It was to be determined which of 12 crystals that contain hafnium has a formation energy of −1.5088 eV/atom within 0.0800 eV/atom. Candidates were calculated one after the other using UPET 0.3.1 at the PET-MAD-S 1.6 level.

The candidates are listed below together with their volume per atom, taken from earlier calculations.

```
candidate     structure  volume per atom (Å³)
HfSiC2               Pm                12.401
HfNbMo2            P2/m                17.476
Hf2TaC3            Immm                11.949
HfTaCN              R3m                11.523
HfHgSbN            P3m1                24.697
HfPbSb2S2          P4mm                24.551
HfSi2N4              Pm                12.012
ZrHf2Ti2N5       I4/mmm                11.048
Hf2SN2         P6_3/mmc                14.189
HfTiC2           P4/nmm                11.439
HfTi3Si4           Pmmm                15.213
HfZn2       cubic Laves                15.943
```

Among crystals that contain hafnium, a larger volume per atom has mostly been found together with a higher formation energy in earlier results. The choice of the next candidate is guided by this.

The calculations began with HfSiC2, whose formation energy came out as −0.2942 eV/atom.

Since the last result was too high, a candidate with a smaller volume per atom was taken. For ZrHf2Ti2N5 (11.048 Å³), −1.9235 eV/atom was obtained.

Drawing a straight line through the previous two results pointed to a volume per atom of about 11.392 Å³. Among those left, HfTiC2 (11.439 Å³) was closest. Its result was −1.0474 eV/atom.

The search was stopped after three runs. As follows from the results collected and the rule applied, the wanted crystal should have a volume per atom between 11.048 Å³ and 11.439 Å³. No candidate in this interval remains to be tried. Of the values obtained, −1.9235 eV/atom for ZrHf2Ti2N5 came closest to −1.5088 eV/atom.